**Looking through crystals with the zinc-blende structure for a target value of volume per atom**

Goal: among 9 crystals with the zinc-blende structure, find one with a volume per atom of 19.8 Å³ (tolerance 0.6 Å³). Each candidate is calculated separately in VASP at the PBEsol+D4 level.

For each candidate the table gives the mean atomic mass, which is known beforehand.

\begin{tabular}{lr}
\hline
candidate & mean atomic mass (u) \\
\hline
BN & 12.41 \\
GaN & 41.87 \\
MnS & 43.50 \\
ZnSe & 72.18 \\
CdS & 72.23 \\
AuW & 190.41 \\
InAs & 94.87 \\
CoO & 37.47 \\
CuI & 95.22 \\
\hline
\end{tabular}

Choice of candidate uses a trend from earlier results: among crystals with the zinc-blende structure, those with a higher mean atomic mass mostly have a larger volume per atom.

Beginning with BN gives 5.8 Å³. The result lies below the target. The next candidate therefore has a higher mean atomic mass: CuI, at 95.22 u, which gives 25.6 Å³. Linear estimate: target at a mean atomic mass near 70.96 u. Of the remaining candidates, ZnSe at 72.18 u comes closest. Result: 22.0 Å³. Since the value is too high, a crystal with a lower mean atomic mass is chosen next. This is MnS, with 43.50 u, and it gives 14.6 Å³. Nothing found. The rule and the results so far put the wanted mean atomic mass between 43.50 u and 72.18 u. No candidate left untried lies in that window. Nearest was ZnSe, at 22.0 Å³.